**The band gap of crystals that contain antimony and the search for a target value**

This search looked for a crystal among 10 crystals that contain antimony with a band gap of 1.112 eV, within 0.030 eV. The band gap was computed one candidate at a time, with G0W0@PBEsol in VASP. Before these calculations, all structures had been relaxed with r2SCAN.

The table below gives the mean atomic mass of every candidate, which was known before the search.

```
candidate              mean atomic mass (u)
K3Sb (P6_3/mmc)                        59.8
MgAuSb (half-Heusler)                 114.3
LaAl2SbO6 (P4/mmm)                     41.1
Al3B3SbP2N3 (P31m)                     28.3
Al3SbAs2 (Cm)                          58.8
Li3Sb (P6_3/mmc)                       35.6
Al3GaSb4 (P-43m)                       79.7
Al2GaInSb4 (Cm)                        90.7
K3Sb (Fm-3m)                           59.8
Cs3Sb (Fm-3m)                         130.1
```

The choice was guided by earlier results for crystals that contain antimony, in which a higher mean atomic mass was mostly found together with a smaller band gap.

The first calculation was for Al3B3SbP2N3, and the result was 1.420 eV.

Since the result was above the target, I moved to a higher mean atomic mass and took Li3Sb (35.6 u). This gave 1.111 eV.

This matched the target of 1.112 eV, and the search was stopped.